Among 15 crystals that contain barium, we look for a transverse speed of sound of 3.58 km/s within 0.09 km/s. Candidates are run one after another, with PET-OMAD-S in UPET 0.3.1. Earlier calculations give the volume per atom of each candidate. They are listed below.

```
candidate          structure  volume per atom (Å³)
Ba2GaSbO6             P4/mmm                  13.3
Ba3PbTe4               Pm-3m                  39.9
BaSrCd4As4              C2/m                  25.9
Ba5Ge3H               I4/mcm                  32.1
BaWMoPbO8                I-4                  15.6
BaZrO3                I4/mcm                  14.6
Ba3PbF8                Pm-3m                  18.9
Ba4Se3S                Pm-3m                  34.5
BaGe2Pb                 C2/m                  27.4
BaCa2BiN              P4/mmm                  26.6
BaPb3Te4               Pm-3m                  35.8
BaSnO3      cubic perovskite                  14.0
Ba2YTaO6               Fm-3m                  14.9
Ba2SnO4               I4/mmm                  16.3
BaCd3F8                Pm-3m                  14.5
```

Among crystals that contain barium, volume per atom and transverse speed of sound mostly move in opposite directions: a larger volume per atom tends to mean a lower transverse speed of sound. This guides our choice.

The search begins with BaCa2BiN. The result is 2.60 km/s. Too low. Next is BaWMoPbO8, whose volume per atom is smaller, at 15.6 Å³. The result is 1.79 km/s. For BaWMoPbO8, the value moved away from the target. The volume per atom does not explain everything, so we keep searching. Since the result is too low, the next candidate has a smaller volume per atom: Ba2GaSbO6, at 13.3 Å³, giving 3.58 km/s. This crystal is the one we were looking for.